The task is to find the pressure that gives Mg2ZnSnO4 (I4mm) a lattice parameter c of 19.403 Å, to within 0.030 Å. The lattice parameter c is calculated with PBEsol in VASP. Runs are possible at 0, 2, 4 and 6 GPa and at no other setting.

At 0 GPa, the calculation yields 19.663 Å. The current value is too high. Since pressure usually shortens the lattice parameters, the setting should move accordingly. The next run uses 2 GPa. Its value is 19.468 Å.

The last step went the right way but not far enough. The next run, further on at 4 GPa, gives 19.323 Å. The results for 2 GPa and 4 GPa enclose the target of 19.403 Å. These two settings are adjacent among those available. Neither is close enough to the target. The better of the pair is 2 GPa, at 19.468 Å. A straight line through both results crosses the target at roughly 2.9 GPa.